Search over pressure for the lattice parameter c of NbSnS2 (P6_3/mmc)

Which pressure brings the lattice parameter c of NbSnS2 (P6_3/mmc) to 17.24 Å, within 0.02 Å? r2SCAN calculations in VASP 6.6.1 are made at several settings to find out. The available settings are limited to 0, 1.5, 3, 4.5 and 6 GPa.

The search starts at 0 GPa, which gives 17.41 Å. So far the value was too high. The next setting, 1.5 GPa, lies on the side indicated by the fact that pressure usually shortens the lattice parameters. Its result was 17.32 Å. A straight line through the last two runs reaches the target at about 2.8 GPa. The nearest available setting, 3 GPa, gives 17.24 Å. This meets the target of 17.24 Å within the tolerance, and the search stops after three runs.